Question: which biaxial strain in the (001) plane brings the density of Si4GeC3 (Pm) to 3.774 g/cm³, within 0.009 g/cm³? Method: PBEsol in the unnamed plane-wave code. The choice of setting is limited to -2, -1, 0, +1 and +2 %.

The search starts at 0 %. The result there is 3.682 g/cm³.
The last result was too low. The choice of the next setting follows from the fact that stretching a crystal usually lowers its density. That setting is -1 %. It yields 3.725 g/cm³.
A linear estimate from the last two runs puts the target near -2.1 %. The run is made at -2 %, the closest available setting. The result is 3.769 g/cm³.
That is within the allowed distance from 3.774 g/cm³. The search is complete.